Crystals of space group Amm2: screening for a given density

The question is which of 15 crystals of space group Amm2 has a density of 1.8 g/cm³, within 0.3 g/cm³. I calculated candidates one at a time using PET-OMat-S in UPET. The table below lists the mean atomic mass of each candidate, which was already known.

```
candidate,mean atomic mass (u)
MgZnCd2Se4,78.8
Fe2Ni4PdPt,81.0
V2Co4Si3Ge,49.5
Al2In2As3P,67.4
TaNb4W2Mo3,120.8
TiNb2CN2,45.6
MgCd3O4,53.2
Zr3Hf3Al2N2,89.1
Al3GaAsN3,33.5
GaB3P2N2,24.0
TiNbGe4,71.9
KB2C6,14.8
ZrTiCr2Fe2,59.1
Fe2CoNiPd2,73.7
Fe5CoB6,33.6
```

I chose the next candidate using a trend from earlier results for crystals of space group Amm2: where the mean atomic mass is higher, the density is mostly higher as well.

1. For GaB3P2N2, the first one I calculated, the density is 3.7 g/cm³.
2. Above the target, so I went to a lower mean atomic mass. KB2C6 (14.8 u) gives 1.7 g/cm³.

This crystal fits the target within the tolerance, and I stopped the search after two runs.